The question is which of 12 crystals of space group R3m that contain fluorine reaches a maximum atomic spin moment of 3.79 μB, within 0.08 μB. Candidates are calculated one after another using PBE+U in VASP. Earlier calculations give the volume per atom of every candidate:

| candidate | volume per atom (Å³) |
|---|---|
| LiCo2OF3 | 11.3 |
| Cs2MnFeF6 | 17.8 |
| Rb2MnNiF6 | 16.2 |
| Cs2MgMnF6 | 17.4 |
| Rb2ZnFeF6 | 15.9 |
| CrCu4F7 | 14.9 |
| Rb2FeNiF6 | 15.7 |
| Li3Ni3OF7 | 10.8 |
| GdTi3F15 | 13.5 |
| Li3MnF7 | 13.1 |
| K2MnNiF6 | 15.4 |
| MgMn5O7F | 11.9 |

The choice follows earlier results for crystals of space group R3m that contain fluorine: those with a larger volume per atom mostly have a larger maximum atomic spin moment as well.

A first calculation for Cs2MnFeF6 gives 4.67 μB.

That is too high, so the next candidate should have a smaller volume per atom: Rb2ZnFeF6, with 15.9 Å³, which gives 3.78 μB.

The search ends here, with this crystal as the answer.